Sought: the biaxial strain in the (111) plane that gives BP (zinc blende) a band gap of 1.87 eV ± 0.02 eV. Method: DD-RSH-CAM. Program: VASP. The crystal structures were relaxed beforehand with r2SCAN. Calculations are available only at -3.6, -2.4, -1.2 and 0 %.

Starting at -3.6 %, the value obtained is 1.56 eV.

Run 1 was placed at a boundary setting and returned a value below the target. All remaining candidates lie on one side of it. The next run, at -1.2 %, returned 1.87 eV.

The deviation from the target 1.87 eV is within the tolerance, so the search stops here.